The search covers 11 crystals of space group R3m that contain selenium. The goal is a band gap of 1.2 eV, within 0.1 eV. One by one, candidates get a PBE calculation in Quantum ESPRESSO 7.5.

For each candidate, the formation energy comes from earlier calculations. They are listed here.

```
candidate   formation energy (eV/atom)
MgZn6Se7                       −0.7770
CuPSe2                          0.0225
Mg2Cd3SeS4                     −0.9268
Zn4TeSeS2                      −0.6472
KCrSeS                         −0.8864
CuSbSe2                        −0.0133
Pb7Se3S4                       −0.5603
Hg4SnTeSe4                     −0.1192
CuAsSe2                        −0.0240
Mg2Hg3SeS4                     −0.6162
CuBiSe2                        −0.1077
```

Earlier results give a useful hint, at least for crystals of space group R3m that contain selenium. The formation energies and band gaps mostly move in opposite directions. So a candidate with a higher formation energy likely has a smaller band gap.

First up is Hg4SnTeSe4, with a band gap of 0.0 eV. To bring the value up, we need a lower formation energy. Mg2Cd3SeS4 has −0.9268 eV/atom and gives 1.5 eV. Draw a straight line through the last two points. It reaches the target at a formation energy of roughly −0.7653 eV/atom. MgZn6Se7, at −0.7770 eV/atom, is the closest match left. It gives 1.2 eV. This crystal is the one that was sought, and the search stops.